Task: find the biaxial strain in its plane at which the minimum direct gap of BiSb3Te3Se3 (single layer) reaches 0.819 eV, within 0.008 eV. Calculations with PBE in VASP answer this. The calculations used structures previously relaxed with PBEsol. Runs are possible only at -1.2, 0, +1.2 and +2.4 %.

Run 1 is at 0 %: 0.933 eV. The result exceeds the target. A second run at +2.4 %, to find the direction, gives 0.821 eV. That meets the target within the tolerance. The search stops here after two runs.